Determination of the biaxial strain in the (0001) plane that sets the maximum zone-centre phonon frequency without LO shift of Al2O3 (R-3c)

This search looks for the biaxial strain in the (0001) plane that gives Al2O3 (R-3c) a maximum zone-centre phonon frequency without LO shift of 927 cm⁻¹, allowing 2 cm⁻¹. All runs are done in LAMMPS 22 Jul 2025 with rigid-ion Morse. For this search, runs are limited to -3, -2, -1 and 0 %.

The first run, at −3 %, gives 958 cm⁻¹. Because the starting setting lies at the edge of the range and its result is too high, the remaining settings all lie on one side. Of these, −1 % is run next and yields 936 cm⁻¹. The last two runs define a straight line that meets the target at about −0.2 %. At 0 %, the nearest setting available, the result is 926 cm⁻¹. That lies within the tolerance, so no further run is needed. Total: three runs.

All runs are collected in the following table in chronological order.

```
strain (%)  max. phonon at Γ, no LO shift (cm⁻¹)
−3                                           958
−1                                           936
0                                            926
```